# Pressure needed for a given density in LiW2O4 (spinel)

For LiW2O4 (spinel), the aim is to locate the pressure at which the density equals 10.636 g/cm³ within 0.020 g/cm³. The runs below were done with PET-OMAD-S in UPET 0.3.1. For this question the available runs cover 0, 3, 6 and 9 GPa only.

Starting at 0 GPa, the calculation gives 10.299 g/cm³. So far the result is too low. It is known that pressure raises the density, so 3 GPa is the natural next step, and it gives 10.468 g/cm³.

By a linear estimate from the last two runs, the target should lie near 6.0 GPa. Using the closest available setting, 6 GPa, gives 10.624 g/cm³. This meets the target of 10.636 g/cm³ within the tolerance, and the search is complete.